Calculations with PBEsol in VASP are used to identify which of 10 crystals of space group P4/nmm that contain sulfur has a longitudinal speed of sound of 4.060 km/s, to within 0.100 km/s. They are done one candidate at a time. The table below lists the mean nearest-neighbour distance of every candidate, taken from earlier calculations.

| candidate | mean nearest-neighbour distance (Å) |
|---|---|
| BaCuSF | 2.49 |
| CsKS | 3.20 |
| RbKS | 3.14 |
| RbLiS | 2.78 |
| NaLiS | 2.56 |
| CsLiS | 2.83 |
| HfSiS | 2.57 |
| KLiS | 2.73 |
| ZrSiS | 2.59 |
| BaAgSF | 2.62 |

Among crystals of space group P4/nmm that contain sulfur, a larger mean nearest-neighbour distance has mostly been found together with a lower longitudinal speed of sound in earlier results. The search makes use of this. The calculation for ZrSiS, the first candidate, yields 7.287 km/s. The value is above the target, which points to a larger mean nearest-neighbour distance. Accordingly, RbKS (mean nearest-neighbour distance 3.14 Å) is calculated and gives 3.280 km/s. This is too low, so a crystal with a smaller mean nearest-neighbour distance is chosen next: CsLiS, with a mean nearest-neighbour distance of 2.83 Å. It gives 3.355 km/s. The value is below the target, which points to a smaller mean nearest-neighbour distance. Accordingly, KLiS (mean nearest-neighbour distance 2.73 Å) is calculated and gives 5.221 km/s. From the last two results, a linear estimate places the target near a mean nearest-neighbour distance of 2.79 Å. RbLiS, with 2.78 Å, is the nearest candidate left and gives 4.054 km/s. The result falls within the tolerance, and the search among the crystals stops here after five runs.